Calculations with rSCAN in VASP 6.6.1 are used to find, among 12 crystals of three elements, one whose volume per atom is 11.5 Å³ within 0.5 Å³. Candidates are taken one at a time.

The table below gives the known mean atomic mass of each candidate.

| candidate | mean atomic mass (u) |
|---|---|
| HfTiO4 (Pmmm) | 48.39 |
| HfSnS4 (Cmmm) | 70.91 |
| Li2PdO2 (Immm) | 30.46 |
| NiIrSi2 (Pmm2) | 76.77 |
| SbO2F (P4/mmm) | 43.19 |
| In2CN (R-3m) | 63.91 |
| AlIn3N4 (P-43m) | 53.43 |
| ZrTiO4 (R-3m) | 33.85 |
| GaInSb2 (P-4m2) | 107.02 |
| YNiRh4 (Cmmm) | 93.21 |
| Si3GeC2 (Cm) | 30.15 |
| Al2CoNi (P4/mmm) | 42.90 |

In earlier results for crystals of three elements, a larger volume per atom was mostly found where the mean atomic mass was higher. This relation, limited to crystals of three elements, is used to select candidates.

The first calculation, for Li2PdO2, yields 10.2 Å³. This is too low, so the next candidate has a higher mean atomic mass: Al2CoNi, with 42.90 u. It gives 11.5 Å³. The search ends with Al2CoNi, whose value of 11.5 Å³ meets the target of 11.5 Å³.